PBE calculations in CP2K are run on 12 crystals of space group Cm that contain phosphorus, one at a time, until one shows an effective hole mass of 0.20 mₑ within 0.01 mₑ. The geometries come from a prior relaxation with PBEsol.

Earlier calculations give the band gap of each candidate:

```
candidate       band gap (eV)
Al5As3P2                1.521
Ga7As3P4                1.176
AlGa7As5P3              0.942
Al4AsP3                 1.513
Al2Ga4AsP5              1.398
AlIn5As2P4              0.664
Al5In3Sb2As2P4          0.583
Al2InP3                 1.825
Al3GaAsP3               1.498
Al7As3P4                1.519
B2PN                    0.890
AlGa5As2P4              1.345
```

In earlier results on crystals of space group Cm that contain phosphorus, the effective hole mass was mostly larger for those with a larger band gap. This trend guides the choice.

1. We begin with Al7As3P4. Its effective hole mass comes out as 0.31 mₑ.
2. The result lies above the target. A crystal with a smaller band gap comes next, AlGa7As5P3 (0.942 eV), and gives 0.15 mₑ.
3. By a linear estimate, the target corresponds to a band gap of about 1.122 eV. The next candidate is Ga7As3P4, nearest at 1.176 eV, which gives 0.16 mₑ.
4. The last result is below the target, so AlGa5As2P4 follows, whose band gap of 1.345 eV is larger. It yields 0.20 mₑ.

With this result, the crystal fits the target of 0.20 mₑ, and no further candidates are needed. The search took four runs.